Among 12 crystals that contain magnesium, one with a formation energy of -1.89 eV/atom within 0.06 eV/atom is sought. rev-vdW-DF2 calculations in VASP, one candidate at a time.

Below are the volumes per atom of all candidates, as calculated earlier.

```
candidate     structure  volume per atom (Å³)
MgB2H8            P-3m1                   9.1
Mg2In2Te2O3       P-3m1                  18.5
Mg3GeO4            C2/m                  12.2
Mg2In2Te2Se3      P-3m1                  28.6
MgCuO2               Cm                  11.1
MgGeTeSe          P-6m2                  34.1
MgGe3O4            Amm2                  14.7
MgH2O2            P-3m1                   8.0
Mg2CdSnO4          Pmm2                  16.7
Mg5CdS6            Cmm2                  20.4
Mg2SO4             P2/c                  15.4
Mg2In2Te2S3       P-3m1                  26.3
```

For crystals that contain magnesium, earlier results link a larger volume per atom mostly to a higher formation energy. The choice of candidates follows this.

Starting with Mg2In2Te2Se3: formation energy -0.74 eV/atom. The value is above the target, so the next candidate has a smaller volume per atom. This is MgGe3O4 (14.7 Å³), which gives -1.55 eV/atom. A straight line through the last two results puts the target at a volume per atom of about 8.9 Å³. Nearest among those left is MgB2H8 (9.1 Å³), giving -0.11 eV/atom. Against the rule of thumb, the result for MgB2H8 moved away from the target. Volume per atom alone does not decide it. Search continues. Since the result lies above the target, a crystal with a smaller volume per atom is taken next: MgH2O2, at 8.0 Å³, which gives -1.86 eV/atom. This crystal is the one looked for, and the search ends here.